Search over strain along [001] under uniaxial stress for a set mean nearest-neighbour distance of AlNi3 (Cu3Au type)

The task is to find the strain along [001] under uniaxial stress for which the mean nearest-neighbour distance of AlNi3 (Cu3Au type) equals 2.524 Å, allowing 0.001 Å. Runs are done with MEAM in LAMMPS 22 Jul 2025. Calculations are limited to the settings 0, +0.8, +1.6 and +2.4 %.

At +2.4 % the result is 2.504 Å. A value below the target at the end of the range leaves only one direction open. The run with +1.6 % comes next and gives 2.510 Å.

Drawing a straight line through the last two points puts the target near -0.27 %. The closest setting on offer is 0 %. Result: 2.524 Å. That meets the target of 2.524 Å within tolerance. No further runs needed.